The maximum gap near the Fermi level across cadmium-doped crystals: a search for a set value

The task is to find which of 13 cadmium-doped crystals has a maximum gap near the Fermi level of 0.689 eV, within 0.100 eV. The maximum gap near the Fermi level is calculated for one candidate at a time with r2SCAN+D3(BJ)-ATM in the unnamed plane-wave code.

The table below lists the distance to the site's neighbours of each candidate, taken from earlier calculations.

```
candidate   crystal structure                      defect  mean distance to neighbours (Å)
AlCuSe2                 I-42d  Cd-doped, cell of 40 atoms                             2.65
GaAgSe2                 I-42d  Cd-doped, cell of 40 atoms                             2.61
InSe                      R3m  Cd-doped, cell of 28 atoms                             2.69
NbAlO4                   C2/m  Cd-doped, cell of 36 atoms                             2.16
ZnCu2SiSe4             Pmn2_1  Cd-doped, cell of 32 atoms                             2.63
GaAgO2                 Pna2_1  Cd-doped, cell of 32 atoms                             2.16
CuBC4N4                 P-43m  Cd-doped, cell of 40 atoms                             2.16
KZn2BBr2O3                R32  Cd-doped, cell of 63 atoms                             2.16
LaGaO3                   R-3c  Cd-doped, cell of 30 atoms                             2.15
Al4Se3S                  P3m1  Cd-doped, cell of 32 atoms                             2.56
NbInO4                   P2/c  Cd-doped, cell of 24 atoms                             2.24
InCuTe2                 I-42d  Cd-doped, cell of 32 atoms                             2.82
GaAlP2                  P-4m2  Cd-doped, cell of 32 atoms                             2.51
```

For cadmium-doped crystals, earlier results indicate that the maximum gap near the Fermi level is mostly smaller where the distance to the site's neighbours is larger. This trend is used to select the next candidate.

For the first candidate, Cd-doped NbAlO4, the maximum gap near the Fermi level comes out as 3.176 eV.

With the value too high, the next choice is Cd-doped ZnCu2SiSe4, whose distance to the site's neighbours of 2.63 Å is larger. The calculation gives 0.940 eV.

Joining the two latest results by a straight line gives a distance to the site's neighbours of roughly 2.68 Å for the target. Among those left, Cd-doped InSe, with 2.69 Å, lies nearest. Its result is 0.625 eV.

This lies within the tolerance, which identifies this crystal as the one sought.